Finding the biaxial strain in the (001) plane at which AlInCu2S4 (I-4) reaches a set band gap

At which biaxial strain in the (001) plane does the band gap of AlInCu2S4 (I-4) reach 0.617 eV, within 0.006 eV? I answer this with PBE calculations in GPAW. Runs are possible at -2, -1, 0, +1 and +2 %, and at no settings outside this list.

I start at 0 %, which gives 0.685 eV. The value is above the target. With a single run I cannot tell which direction lowers it, so I try -1 % next and get 0.723 eV. The straight line through the last two results crosses the target at about +1.8 %. At the nearest setting, +2 %, I get 0.617 eV. This result is close enough to the target of 0.617 eV, and I end the search after three runs.